# Matching a required ionisation energy within a set of films that contain gallium

Using VASP at the PBE level, I search 14 films that contain gallium for an ionisation energy of 5.814 eV, with a tolerance of 0.040 eV, calculating one candidate at a time. I start from the mean nearest-neighbour distance values of the candidates, known from earlier calculations and collected in the following table.

| candidate | crystal structure | film | mean nearest-neighbour distance (Å) |
|---|---|---|---|
| AlGaIn2Sb4(11-20) | R3m | 4.6 Å | 2.72 |
| Ga5Sb4As(100) | I-4m2 | 4.3 Å | 2.59 |
| AlGaInAs3(010) | Imm2 | 4.2 Å | 2.47 |
| GaBSb2(11-20) | R3m | 4.0 Å | 2.33 |
| Al2Ga3AsP4(100) | Imm2 | 7.9 Å | 2.36 |
| Al3Ga2As5(100) | – | 8 Å, As at the surface | 2.46 |
| GaPSe4(100) | I-4 | 9.0 Å | 2.26 |
| GaSb(110) | – | 9 Å, Sb at the surface | 2.68 |
| AlGaPN(11-20) | R3m | 7.1 Å | 1.99 |
| GaP(10-10) | wurtzite | 10.1 Å | 2.34 |
| Ga2InN3(010) | Imm2 | 10.0 Å | 1.96 |
| GaInAs2(11-20) | R3m | 8.4 Å | 2.52 |
| Ga2In3AsP4(11-20) | R3m | 4.1 Å | 2.41 |
| GaInSb2(11-20) | P3m1 | 9.1 Å | 2.72 |

Earlier results for films that contain gallium show that those with a larger mean nearest-neighbour distance mostly have a lower ionisation energy. I use this trend to guide the choice of the next candidate.

1. GaSb(110) is calculated first and gives 4.544 eV.
2. Since the value is too low, the next candidate should have a smaller mean nearest-neighbour distance. I take Ga2InN3(010) (1.96 Å), which yields 5.829 eV.

Ga2InN3(010) meets the target with 5.829 eV, reached after two runs.